The task is to find the biaxial strain in the (001) plane at which the density of ZrHfN2 (P4/mmm) reaches 10.493 g/cm³, within 0.030 g/cm³. Calculations with PBEsol in the unnamed code answer it. Only 0, +1, +2 and +3 % can be used. Other settings are not available for runs.

The first run is at 0 %. It gives 10.659 g/cm³.

The value so far is too high. It is known that stretching a crystal usually lowers its density. The next setting is therefore +1 %. It gives 10.482 g/cm³. That is close enough to 10.493 g/cm³. No further runs are needed.